# Search over pressure for a wanted lattice parameter a of W3MoSi8 (C2/m)

Sought: the pressure at which W3MoSi8 (C2/m) has a lattice parameter a of 12.4587 Å, within 0.0080 Å. Calculations with PBE in CP2K. Of all settings, only 0, 2, 4 and 8 GPa can be used for runs.

At 0 GPa the value is 12.4741 Å.

As pressure usually shortens the lattice parameters, a value that is too high points to 4 GPa. That run gives 12.3999 Å.

The runs at 0 GPa and 4 GPa bracket the target. Next, 2 GPa between them, giving 12.4362 Å.

No setting meets the target of 12.4587 Å. The neighbouring settings 0 GPa and 2 GPa bracket it, but neither is within tolerance. Closest is 0 GPa with 12.4741 Å. A linear interpolation reaches the target at about 0.8 GPa.